This search covers 11 crystals that contain germanium. The target is a band gap of 1.38 eV, with a tolerance of 0.20 eV, and I calculate the candidates singly with HSE12s in the unnamed code. The starting point was a set of structures relaxed earlier with r2SCAN.

The candidates are listed below with their known values of mean atomic mass.

```
candidate         mean atomic mass (u)
GeO2 (P3_121)                    34.88
NbGe2 (P6_222)                   79.39
Cu2GeS3 (Cc)                     49.32
ZnGeO3 (R3c)                     37.20
Cu3Ge (P6_3/mmc)                 65.82
Cu2GeTe3 (Imm2)                  97.09
ZrHfGe2O8 (I-4)                  45.25
VGe2 (P6_222)                    65.40
HfTiGe2O8 (I-4)                  41.63
HfGe2SnO8 (I-4)                  47.54
TiGe2 (P6_222)                   64.38
```

Among crystals that contain germanium, earlier results show that a higher mean atomic mass mostly goes with a smaller band gap. I let this guide which candidate to try.

Starting with GeO2, I get 5.91 eV for the band gap. Above target, so the next candidate is Cu3Ge, with a higher mean atomic mass of 65.82 u. It gives 0.00 eV. A straight line through the last two results puts the target at a mean atomic mass of about 58.60 u. Of the remaining candidates, TiGe2 comes nearest (64.38 u), and it gives 0.00 eV. The value is too low. So the next pick is HfGe2SnO8, whose mean atomic mass is lower, at 47.54 u. It gives 4.65 eV. Since the result is too high, I moved to Cu2GeS3, whose mean atomic mass is higher at 49.32 u. The result is 1.41 eV. This crystal is the one that matches the target of 1.38 eV, so the search is complete.